**Search of molybdenum-doped crystals that contain carbon for a specified value of change in volume per atom**

Among 17 molybdenum-doped crystals that contain carbon, which one has a change in volume per atom of -0.84 %, to within 0.10 %? Candidates are calculated one after the other with PBEsol in the unnamed plane-wave code.

Earlier calculations provide the distance to the site's neighbours for every candidate, as summarised in the following table.

```json
[
  {"candidate": "Nb2W2CN3", "crystal structure": "Pm", "defect": "Mo-doped, cell of 24 atoms", "mean distance to neighbours (Å)": 2.2026},
  {"candidate": "Zr3HfCN3", "crystal structure": "Pmmm", "defect": "Mo-doped, cell of 32 atoms", "mean distance to neighbours (Å)": 2.2952},
  {"candidate": "V3Al2WC2", "crystal structure": "P3m1", "defect": "Mo-doped, cell of 32 atoms", "mean distance to neighbours (Å)": 2.0819},
  {"candidate": "Ta2VC3", "crystal structure": "Immm", "defect": "Mo-doped, cell of 30 atoms", "mean distance to neighbours (Å)": 2.1897},
  {"candidate": "Zr2NbC2N", "crystal structure": "P-3m1", "defect": "Mo-doped, cell of 24 atoms", "mean distance to neighbours (Å)": 2.2418},
  {"candidate": "W2C", "crystal structure": "P-31m", "defect": "Mo-doped, cell of 27 atoms", "mean distance to neighbours (Å)": 2.1030},
  {"candidate": "ZrTa4C5", "crystal structure": "C2/m", "defect": "Mo-doped, cell of 30 atoms", "mean distance to neighbours (Å)": 2.2436},
  {"candidate": "Ta2Nb2C3", "crystal structure": "R3m", "defect": "Mo-doped, cell of 28 atoms", "mean distance to neighbours (Å)": 2.0844},
  {"candidate": "HfTiTa2Nb2C6", "crystal structure": "P3m1", "defect": "Mo-doped, cell of 48 atoms", "mean distance to neighbours (Å)": 2.2325},
  {"candidate": "TiCrC2", "crystal structure": "R-3m", "defect": "Mo-doped, cell of 28 atoms", "mean distance to neighbours (Å)": 2.1038},
  {"candidate": "Hf2TiC3", "crystal structure": "Cmmm", "defect": "Mo-doped, cell of 24 atoms", "mean distance to neighbours (Å)": 2.2373},
  {"candidate": "Hf3TaC4", "crystal structure": "P4/mmm", "defect": "Mo-doped, cell of 32 atoms", "mean distance to neighbours (Å)": 2.2642},
  {"candidate": "Nb2InC", "crystal structure": "P6_3/mmc", "defect": "Mo-doped, cell of 32 atoms", "mean distance to neighbours (Å)": 2.1382},
  {"candidate": "Ti3NbCN3", "crystal structure": "R3m", "defect": "Mo-doped, cell of 32 atoms", "mean distance to neighbours (Å)": 2.1581},
  {"candidate": "Zr4Ta3VC4N4", "crystal structure": "P3m1", "defect": "Mo-doped, cell of 32 atoms", "mean distance to neighbours (Å)": 2.1938},
  {"candidate": "Ti3Ta3Al2C4", "crystal structure": "P-3m1", "defect": "Mo-doped, cell of 48 atoms", "mean distance to neighbours (Å)": 2.2064},
  {"candidate": "Cr23C6", "crystal structure": "Fm-3m", "defect": "Mo-doped, cell of 29 atoms", "mean distance to neighbours (Å)": 2.1531}
]
```

Among molybdenum-doped crystals that contain carbon, a larger distance to the site's neighbours has mostly been found together with a smaller change in volume per atom in earlier results, and the search is directed accordingly. The first candidate is Mo-doped Nb2InC, whose change in volume per atom comes out as -0.53 %. This is too high, so a crystal with a larger distance to the site's neighbours is chosen next: Mo-doped Ti3NbCN3, with a distance to the site's neighbours of 2.1581 Å. It gives 0.36 %. The calculation for Mo-doped Ti3NbCN3 moves the result away from the target. Since this contradicts the rule of thumb, the distance to the site's neighbours cannot be the only relevant factor. The search proceeds with the remaining candidates. Being above the target, this result points to a crystal with a larger distance to the site's neighbours. Mo-doped ZrTa4C5, whose distance to the site's neighbours is 2.2436 Å, gives -0.41 %. From the last two results, a linear estimate indicates a distance to the site's neighbours of approximately 2.2913 Å. The next candidate is therefore Mo-doped Zr3HfCN3 (2.2952 Å), with the result -0.90 %. With this result the search is complete after four runs. The crystal matches -0.84 % within the tolerance.